### Finding a crystal with the right mean nearest-neighbour distance among crystals of four elements

The task is to pick, from 11 crystals of four elements, the one whose mean nearest-neighbour distance is 2.122 Å within 0.030 Å. We work through the candidates one by one, using PBEsol in VASP. We already have the mean atomic mass for all the candidates, as listed here.

| candidate | mean atomic mass (u) |
|---|---|
| Fe2CoNi4Pd (P4/mmm) | 64.0 |
| Mg12BiAs6P (R-3m) | 49.1 |
| ZrTiNb2O8 (I4/mmm) | 37.7 |
| Al4Sb2AsP (P-42m) | 57.2 |
| KLiTa2O6 (R3) | 50.4 |
| Sc2Nb2CuAu (Cm) | 89.4 |
| ZrHf2Si3O12 (P1) | 40.2 |
| AlGa2In3Sb6 (Cm) | 103.5 |
| MgIn2SnAs4 (Aem2) | 84.0 |
| SnGeSiC (Pmm2) | 57.9 |
| Hf2WSiO8 (Pm) | 58.1 |

For crystals of four elements, earlier results suggest that a higher mean atomic mass usually goes with a larger mean nearest-neighbour distance. This helps us decide which candidate to try. We start with MgIn2SnAs4. The calculation gives 2.608 Å. To bring the value down toward the target, we try Al4Sb2AsP, with a lower mean atomic mass of 57.2 u. The result is 2.486 Å. Too high. The next candidate should have a lower mean atomic mass, so we take ZrTiNb2O8, at 37.7 u, and get 2.131 Å. This lies within the tolerance, so the search ends with this crystal.